Tuning Sr2BiAsO6 (I4/m) to a chosen effective electron mass by varying the biaxial strain in the (001) plane

Our aim is an effective electron mass of 0.455 mₑ for Sr2BiAsO6 (I4/m), within 0.005 mₑ. The setting to vary is the biaxial strain in the (001) plane, and each run is a PBE calculation in CP2K 2026.2. Runs can be done at -4.5, -3, -1.5 and 0 %, but not at any setting in between or beyond.

A first calculation at 0 % yields 0.440 mₑ. The first run used the setting at one end of the range, and its value came out too low. That leaves only settings on one side, so the next run uses −1.5 %. It gives 0.466 mₑ. The target of 0.455 mₑ sits between the results of two neighbouring settings, −1.5 % and 0 %, but neither result is close enough. −1.5 % is the nearer of the two, with 0.466 mₑ. Joining the two results with a straight line gives an estimate of about −0.9 %.